Here 8 crystals of space group P-62m are searched for a lattice parameter a of 5.2932 Å, within 0.0300 Å, with one candidate at a time calculated by rVV10 in the unnamed code.

Each candidate's mean atomic mass is known beforehand and appears in the table below.

| candidate | mean atomic mass (u) |
|---|---|
| Si3GeSn2C6 | 38.86 |
| Si3Ge2SnC6 | 35.02 |
| B6P5N | 19.48 |
| AlB5N6 | 13.76 |
| AlB5As6 | 44.21 |
| AlB5P6 | 22.24 |
| Al5BN6 | 19.15 |
| AlB5Sb6 | 67.63 |

Among crystals of space group P-62m, a higher mean atomic mass has mostly gone with a larger lattice parameter a in earlier results, and this guides the search.

The first candidate is Si3Ge2SnC6, and its lattice parameter a comes out as 5.6262 Å. Too high a result calls for a lower mean atomic mass, and AlB5P6, with 22.24 u, gives 5.7999 Å. With AlB5P6, the result moved further from the target, against the guide, so the mean atomic mass alone does not settle the matter. The search goes on. Next, because the value is too high, comes AlB5N6, whose mean atomic mass of 13.76 u is lower. Its result is 4.5450 Å. Linear estimation from the last two results suggests a mean atomic mass of about 18.82 u. Nearest among those left is Al5BN6, with 19.15 u, which gives 5.2734 Å. The crystal thus meets the target within the tolerance, and the search ended.